# The band gap of crystals that contain yttrium and the search for a given value

Using revPBE in GPAW 26.7.0, I calculated the band gap for one candidate at a time, to find which of 11 crystals that contain yttrium reaches 0.5 eV within 0.1 eV. All structures had first been relaxed with PBEsol, and the calculations were made on those. The table below lists the mean atomic mass of each candidate, which was known beforehand:

| candidate | mean atomic mass (u) |
|---|---|
| YSc2InN4 (P2/m) | 43.7 |
| YPb2 (Cmce) | 167.8 |
| YScInN3 (P3m1) | 48.5 |
| YAlGaN3 (Cm) | 37.9 |
| YAuTe2 (P3m1) | 135.3 |
| Y8Bi3SbS6 (P-6m2) | 91.8 |
| YAlO3 (R-3c) | 32.8 |
| Y3AgTeSeS3 (P-6) | 75.3 |
| YFeCoB2 (I-4m2) | 45.1 |
| Y8BiSb3S6 (P-6m2) | 82.1 |
| YNbO4 (P2/c) | 41.0 |

In earlier results for crystals that contain yttrium, the mean atomic masses and band gaps mostly move in opposite directions, a higher mean atomic mass going with a smaller band gap. I used this when choosing among the candidates.

For YFeCoB2, the first candidate, the result was 0.0 eV. As the value was too low, I moved to YAlO3, whose mean atomic mass of 32.8 u is lower. It gave 5.2 eV. Joining the last two results by a straight line suggests a mean atomic mass of about 43.9 u. I took YSc2InN4 (43.7 u), the nearest of those left, and obtained 0.8 eV. I regret that the search ended without finding a crystal that meets the requirement. By the rule that guided it and by the results obtained, the mean atomic mass of the wanted crystal should fall between 43.7 u and 45.1 u. No untried candidate lies in that interval. Of all the crystals computed, YSc2InN4 came closest, with 0.8 eV.